## The biaxial strain in the (0001) plane at which SiGe (wurtzite) attains a chosen density

Using SevenNet with SevenNet-0, we looked for the biaxial strain in the (0001) plane at which SiGe (wurtzite) attains a density of 3.885 g/cm³, accepting results within 0.008 g/cm³. Runs are available at -2.4, -1.6, -0.8 and 0 % and at no other settings.

A first run at 0 % returns 3.789 g/cm³.

The value so far is too low. Since stretching a crystal usually lowers its density, the next run moved to -1.6 %, which gave 3.867 g/cm³.

Since the previous step had not gone far enough, we moved further in the same direction, to -2.4 %, which gives 3.906 g/cm³.

The search ends without a match. Settings -2.4 % and -1.6 % are neighbours, and their results bracket the target of 3.885 g/cm³ without either falling within the tolerance. The closest is -1.6 %, with 3.867 g/cm³. Interpolating linearly between them puts the target at roughly -1.97 %.